The question is at which pressure the maximum atomic spin moment of CoCu2Sn (Heusler) reaches 0.93 μB, within 0.01 μB. I answered it with PBEsol calculations in GPAW 26.7.0. The geometries come from an earlier relaxation with r2SCAN. That is not the method behind the values here. The settings available to me are 0, 2, 4 and 8 GPa, and nothing in between.

The first run, at 2 GPa, gives 0.85 μB. That lies below the target. A second run at 0 GPa was needed to find the direction. It gives 0.92 μB. This one is within the tolerance. The search is finished.